### Search among crystals of space group Imma for a specified volume per atom

To find which of 12 crystals of space group Imma has a volume per atom of 6.9 Å³ within 0.6 Å³, calculations with PBE in the unnamed plane-wave code were carried out candidate by candidate. The mean atomic mass of each candidate is already known and is listed below.

| candidate | mean atomic mass (u) |
|---|---|
| CuW2 | 143.7 |
| Si2O | 24.1 |
| H | 1.0 |
| Si | 28.1 |
| SiGe2 | 57.8 |
| HfPt2 | 189.6 |
| ZrS2 | 51.8 |
| CO2 | 14.7 |
| SiO2 | 20.0 |
| Si2Ge3 | 54.8 |
| SiSe3 | 66.2 |
| P | 31.0 |

For crystals of space group Imma, earlier results indicate that the volume per atom is mostly larger where the mean atomic mass is higher. This was taken into account when the candidates were chosen.

For Si, the first candidate, the calculation gave 20.5 Å³.

As the value exceeded the target, CO2, whose mean atomic mass is lower at 14.7 u, was calculated next and gave 11.3 Å³.

A straight line through the last two results indicates a mean atomic mass near 8.3 u. Among those left, H (1.0 u) is nearest and gave 3.4 Å³.

The search was concluded without a match. On the basis of the results obtained and the rule by which the search was guided, the sought crystal would be expected to have a mean atomic mass between 1.0 u and 14.7 u, but none of the remaining untried candidates falls in that range. The closest value found was that of H, at 3.4 Å³.